Finding the share of H replaced by I at which LiH (rock salt) reaches a given Poisson's ratio

Our task is to locate the share of H replaced by I that brings the Poisson's ratio of LiH (rock salt) to 0.07, within 0.01, by means of LDA calculations in Quantum ESPRESSO 7.5. Runs may be carried out at 0, 25, 75 and 100 %, and at no other settings.

At 100 %, the initial run gives 0.23. The first run was made at the extreme setting, and the value obtained is too high. Only settings on one side remain, so 75 % is taken next. It gives 0.22. The change was in the right sense but too small. The next run is therefore made further on, at 0 %, and gives 0.07. This value is close enough to 0.07, and the search is complete after three runs.